# Locating a given mean nearest-neighbour distance among crystals that contain gallium

This record addresses the following question: which of 10 crystals that contain gallium has a mean nearest-neighbour distance of 1.9600 Å, within 0.0300 Å? The mean nearest-neighbour distance is calculated for one candidate at a time with SevenNet-l3i5 in SevenNet 0.13.0. The mean atomic mass, known for all candidates, is given in the table below.

```
candidate	mean atomic mass (u)
CaZn2Ga2 (P4/nmm)	62.1
GaInSbAs (Cm)	95.3
AlGa4N5 (I-4m2)	37.6
ScAl2GaN4 (P-42m)	28.1
YAlGa2N4 (P-42m)	38.9
ScZn2GaIn2O8 (Pm)	43.1
Ga4SbAsP2 (Pmm2)	67.2
YGa6 (Pm-3m)	72.5
Al2GaN3 (P3m1)	27.6
Ga2In2SbP3 (Cm)	73.0
```

For crystals that contain gallium, earlier results indicate that mean atomic mass and mean nearest-neighbour distance mostly rise together. Candidates with a higher mean atomic mass are therefore expected to have a larger mean nearest-neighbour distance.

For YGa6, the first crystal calculated, the mean nearest-neighbour distance is 2.6212 Å. The value is above the target. Next comes a crystal with a lower mean atomic mass: Al2GaN3, at 27.6 u. Its result is 1.9167 Å. A linear estimate from the last two results places the target near a mean atomic mass of 30.4 u. The closest remaining candidate is ScAl2GaN4, at 28.1 u, which yields 1.9506 Å. As the result falls within the tolerance, this crystal is the one the search was for.